We search 14 crystals of space group Cmc2_1 for one whose minimum direct gap equals 2.5 eV within 0.2 eV. Each candidate requires a calculation with HSE06@PBE, carried out in GPAW. The calculations use structures that had previously been relaxed with r2SCAN. Each candidate's mean atomic mass is available beforehand and is shown in the table.

```
candidate  mean atomic mass (u)
Cs2S3                      72.4
AuSi2N3                    49.2
Mg2HgSe2S                  73.2
Cd3SeS2                    80.1
Mg2CdSe2S                  58.5
Zn2CdSe3                   80.0
Zn2CdS3                    56.6
AlGa2N3                    34.7
ZnPbF4                     58.1
Ge3N2O3                    36.7
Si2N2O                     20.0
Li2S3                      22.0
Cd3TeS2                    88.2
Zr3N2O3                    43.7
```

For crystals of space group Cmc2_1, earlier results indicate that a higher mean atomic mass mostly goes with a smaller minimum direct gap, and the choice of candidates is guided by this.

1. The first candidate is Cd3TeS2, and its minimum direct gap comes out as 1.8 eV.
2. This is too low, so a crystal with a lower mean atomic mass is chosen next: Zn2CdSe3, with a mean atomic mass of 80.0 u. It gives 2.0 eV.
3. A straight line through the last two results puts the target at a mean atomic mass of about 59.5 u. Of the remaining candidates, Mg2CdSe2S comes nearest (58.5 u), and it gives 3.0 eV.
4. According to a straight line through the last two points, the target lies at a mean atomic mass of about 69.2 u. The remaining candidate closest to this is Cs2S3 (72.4 u), giving 2.5 eV.

This agrees with the target of 2.5 eV within the tolerance, which identifies the crystal sought after four runs.